## Finding the strain along [001] under uniaxial stress that gives TiAlCo2 (P4/mmm) a chosen density

At which strain along [001] under uniaxial stress does the density of TiAlCo2 (P4/mmm) reach 6.617 g/cm³, within 0.007 g/cm³? Calculations with r2SCAN in VASP 6.6.1 answer this. Calculations are available only at the following settings: -4.5, -3, -1.5 and 0 %.

The search begins at −4.5 %, where the result is 6.663 g/cm³. The value so far is too high. Since stretching a crystal usually lowers its density, the next setting should lie on the side this indicates, so we try −3 %. It gives 6.612 g/cm³. That is close enough to 6.617 g/cm³, and the search stops after two runs. Interpolated between the runs, the value would equal 6.617 g/cm³ at about −3.15 %.